**Which of the crystals of space group I4/m that contain oxygen reaches the wanted formation energy**

The question here is which of 9 crystals of space group I4/m that contain oxygen has a formation energy of -1.9796 eV/atom, within 0.0400 eV/atom. The formation energy is calculated for one candidate at a time with LDA in GPAW 26.7.0. Each candidate's mean atomic mass is already known and serves as a guide. The values are listed below.

```
candidate,mean atomic mass (u)
Ca2ZnWO6,43
Sr2HfTiO6,50
Sr2ZrHfS2O4,57
TiAlBi2O6,59
Sr2TiSnO6,44
TaPb2BiO6,90
MnAlBi2O6,60
Sr2ZrSnS2O4,51
HfTiPb2O6,74
```

Among crystals of space group I4/m that contain oxygen, earlier results show that those with a higher mean atomic mass mostly have a higher formation energy. This guides the choice of the next candidate.

1. For Ca2ZnWO6, the first crystal calculated, the formation energy is -2.7993 eV/atom.
2. With the last result too low, MnAlBi2O6 is chosen next for its higher mean atomic mass of 60 u. Its calculation gives -1.9572 eV/atom.

With this value the crystal meets the requirement, and no further candidates need to be calculated.